### Target minimum direct gap: a search among sheets that contain gallium

The question is which of 10 sheets that contain gallium has a minimum direct gap of 2.4 eV, within 0.1 eV. We calculate the minimum direct gap one candidate at a time with PBE+D3(BJ) in the unnamed plane-wave code. We already have the mean nearest-neighbour distance of every candidate from earlier calculations. The table sums it up.

| candidate | form | mean nearest-neighbour distance (Å) |
|---|---|---|
| Ga3TlGe4Te4 | single layer | 2.55 |
| AlGaTe2 | single layer | 2.58 |
| Ga3In3TeSe5 | single layer | 2.54 |
| Li3AlGa2S6 | 2 layers | 2.33 |
| GaInTeS | turned 180°, S over a hollow | 2.60 |
| GaInTe2 | single layer | 2.70 |
| GaS | 4 layers | 2.34 |
| GaInTeSe | 3 layers | 2.64 |
| Ga6TeSe3S2 | 2 layers | 2.44 |
| GaIn2Se3 | single layer | 2.53 |

Within sheets that contain gallium, the minimum direct gap is mostly smaller when the mean nearest-neighbour distance is larger, based on earlier results. We lean on that here.

For the first candidate, AlGaTe2, the minimum direct gap is 2.2 eV. That is too low, so we move to a crystal with a smaller mean nearest-neighbour distance: Ga3TlGe4Te4, at 2.55 Å. It gives 0.4 eV. Ga3TlGe4Te4 moved us further from the target, contrary to the rule of thumb. So mean nearest-neighbour distance alone does not decide it, and we continue. Since the value is too low, we try GaS, which has a smaller mean nearest-neighbour distance of 2.34 Å. Result: 1.8 eV. We fell short, so the next pick has a smaller mean nearest-neighbour distance. That is Li3AlGa2S6, with 2.33 Å, giving 2.4 eV. The search is done, since this crystal is the match. Total: four runs.